We search 12 crystals of space group R3m for a minimum direct gap of 2.33 eV, allowing 0.10 eV. The candidates are calculated one after another with LDA, using SIESTA 5.4.2. All crystal structures had first been relaxed with r2SCAN, and the calculations start from these.

Below, each candidate is listed with its mean atomic mass, which is known beforehand.

<table>
<tr><th>candidate</th><th>mean atomic mass (u)</th></tr>
<tr><td>Al2O3</td><td>20.4</td></tr>
<tr><td>MgHgTe2</td><td>120.0</td></tr>
<tr><td>ZnS</td><td>48.7</td></tr>
<tr><td>Mg3AlGaO6</td><td>24.1</td></tr>
<tr><td>SnPb4TeS4</td><td>120.3</td></tr>
<tr><td>Ga4CdAs4S</td><td>72.3</td></tr>
<tr><td>AlInP2</td><td>50.9</td></tr>
<tr><td>Si6SnC7</td><td>26.5</td></tr>
<tr><td>Al3In2As2P3</td><td>55.3</td></tr>
<tr><td>Al3Ga2As5</td><td>59.5</td></tr>
<tr><td>B5SbAs3P</td><td>43.2</td></tr>
<tr><td>HfGe2N4</td><td>54.3</td></tr>
</table>

The choice is guided by earlier results for crystals of space group R3m, in which a higher mean atomic mass mostly comes with a smaller minimum direct gap.

For the first candidate, Ga4CdAs4S, the calculation gives 0.25 eV. To bring the value up, we pick a crystal whose mean atomic mass is lower: Al2O3, at 20.4 u. The result is 4.30 eV. The linear estimate from the last two results is a mean atomic mass of about 45.6 u. Of the crystals left, B5SbAs3P, at 43.2 u, is nearest, and it gives 1.63 eV. A linear estimate based on the last two results points to a mean atomic mass of about 37.2 u. We take Si6SnC7, whose mean atomic mass of 26.5 u is closest among those left, and get 2.35 eV. This crystal meets the target of 2.33 eV within the tolerance, so it is the one we wanted.